**The number of layers at which Ge2SeS (P2_1/m) attains a chosen electron affinity**

Here the question is at which number of layers the electron affinity of Ge2SeS (P2_1/m) comes to 3.518 eV (within 0.020 eV). Calculations with r2SCAN in GPAW provide the answer. Before the calculations reported here, each structure was relaxed with rev-vdW-DF2. Runs are available at 1, 2, 3 and 4 layers and at no other settings.

Our first calculation was done at 1 layer. It yields 3.262 eV.

Because the first run was already at a limit of the range and came out too low, the remaining choices all fall on one side. 2 layers was next in line and produced 3.512 eV. That result lies within the tolerance, and no further runs were needed. The search took two runs in total.